**Selecting one of the crystals of space group P3m1 that contain sulfur by its shear modulus**

In this section, 14 crystals of space group P3m1 that contain sulfur were searched for one with a shear modulus of 23.8 GPa to within 0.6 GPa. The runs were made one after another with LDA in CP2K.

The table below lists the volume per atom of the candidates, taken from earlier calculations.

```
candidate   volume per atom (Å³)
Zn3HgSe2S2                 21.68
Ga4Te2SeS                  25.70
Sn2TeSeS2                  24.46
Zn5HgS6                    19.60
Ga3InS4                    21.71
ZnHgS2                     21.53
SnSeS                      23.02
TiMoSeS3                   18.01
ZrSeS                      22.37
Al4TeSeS2                  23.76
CdHg2Te2S                  30.59
Ge2SnS3                    20.31
TiSnSeS3                   20.32
Al4Se3S                    23.23
```

In choosing among the candidates, use was made of earlier results for crystals of space group P3m1 that contain sulfur: those with a larger volume per atom had mostly shown a lower shear modulus.

A first calculation, for Zn3HgSe2S2, gave a shear modulus of 27.1 GPa. Too high a value led to Al4Se3S, whose volume per atom of 23.23 Å³ was larger. The calculation gave 18.7 GPa. By a linear estimate through the last two results, the target lay at a volume per atom of about 22.29 Å³. Of those not yet calculated, ZrSeS, at 22.37 Å³, came closest. It gave 28.2 GPa. A straight line through the last two results put the target at a volume per atom of about 22.77 Å³. Of the candidates left, SnSeS came nearest, at 23.02 Å³, and it gave 23.2 GPa. With this, the crystal in question had been found, and the search concluded.